We want the mean nearest-neighbour distance of KLaZr2O6 (P4/mmm) to be 2.1744 Å, within 0.0020 Å. The question is which pressure gives this. Calculations with PBEsol in Quantum ESPRESSO answer it. Only the following settings can be computed: 0, 2.5, 5 and 10 GPa.

At 5 GPa, the first calculation gives 2.1941 Å. We have a value that is too high. It is known that pressure usually brings the atoms closer together. This points to 10 GPa as the next setting. That run gives 2.1755 Å. This meets the target of 2.1744 Å within the tolerance. The search took two runs.